### Target band gap for BaTiO3 (Amm2): scan of strain along [100] under uniaxial stress

Sought: the strain along [100] under uniaxial stress at which BaTiO3 (Amm2) has a band gap of 2.16 eV, within 0.01 eV. Calculations with PBE in VASP. Runs are possible only at 0, +1.5, +3 and +4.5 %.

At 0 %: 2.31 eV. The first run used the extreme setting, and its value was too high, so only settings on one side remain. Next is +1.5 %, giving 2.23 eV.

A straight line through the last two runs reaches the target at about +2.8 %. The nearest available setting, +3 %, gives 2.16 eV. The search is complete after three runs, as this result lies within tolerance.